Among 11 crystals of space group C2/m, a crystal with a band gap of 2.6 eV, within 0.2 eV, is sought. Candidates are calculated one after the other with HSE03 in VASP. The structures used here had been relaxed beforehand with r2SCAN.

Known values of the mean atomic mass are available for every candidate, as listed here.

```
candidate    mean atomic mass (u)
Na3In2CoO6                  37.79
Mg5Te3Se2                   66.23
ZrWSn2Se4S4                 79.72
HfTi2WO8                    48.84
Sc5InN6                     35.30
HfTi2TaO8                   48.60
ZrWSn2S8                    64.08
MgH4Cl2O2                   14.58
TlAg3Se2                   114.32
LiVPO5                      21.11
KAg3Se2                     86.77
```

Earlier results for crystals of space group C2/m show that those with a higher mean atomic mass mostly have a smaller band gap. This trend is used to guide the choice of candidates. A first calculation was made for HfTi2TaO8, giving 0.0 eV. To bring the result up, a candidate with a lower mean atomic mass is needed. The next calculation is for MgH4Cl2O2, with a mean atomic mass of 14.58 u, and gives 6.7 eV. A straight line through the last two results puts the target at a mean atomic mass of about 35.40 u. Of the remaining candidates, Sc5InN6 comes nearest (35.30 u), and it gave 1.4 eV. The value is too low. The search moves to a lower mean atomic mass. For LiVPO5, with 21.11 u, the result is 2.6 eV. The target of 2.6 eV is met by this crystal, so the search is ended here.